**The pressure at which SnBi2Sb2Te7 (P-3m1) attains a specified lattice parameter c**

At which pressure does the lattice parameter c of SnBi2Sb2Te7 (P-3m1) reach 23.221 Å, within 0.020 Å? This is determined here through PET-OMat-S+D3(BJ) calculations in UPET 0.3.1. The admissible settings are limited to 0, 0.5, 1 and 1.5 GPa.

A first calculation is made at 0 GPa, with the result 23.499 Å. At this stage the result is too high. It is known that pressure usually shortens the lattice parameters. The search therefore moves to 0.5 GPa, where the value is 23.319 Å. A straight line through the last two runs reaches the target at about 0.77 GPa. The nearest available setting, 1 GPa, gives 23.221 Å. The target is thereby reached within the tolerance, which ends the search after a total of three runs.

The complete record of runs, in the order in which they were made, is as follows.

| pressure (GPa) | c (Å) |
|---|---|
| 0 | 23.499 |
| 0.5 | 23.319 |
| 1 | 23.221 |